The minimum direct gap of BaO2 (I4/mmm) as a function of biaxial strain in the (110) plane, and where it meets the target

The aim here is a minimum direct gap of 2.098 eV for BaO2 (I4/mmm), accurate to 0.004 eV, and the setting to vary is the biaxial strain in the (110) plane. All runs use PBEsol in ABINIT 10.8.3. The structures used here were not relaxed with the same method. They had been relaxed earlier with PBE. The calculations are limited to a fixed set of settings, namely -2, -1, 0, +1 and +2 %, and no values in between are available.

Starting at 0 %, we find 2.129 eV.

That is too high, and from one run we cannot tell which way to go. So we try +2 % as well, which gives 2.158 eV.

If we draw a straight line through the last two points, it meets the target near -2.1 %. We take -2 %, the closest setting we have, and obtain 2.071 eV.

A straight line through the last two runs reaches the target at about -0.8 %. The nearest available setting is -1 %, and it gives 2.097 eV.

This result is within the tolerance, so the search is finished.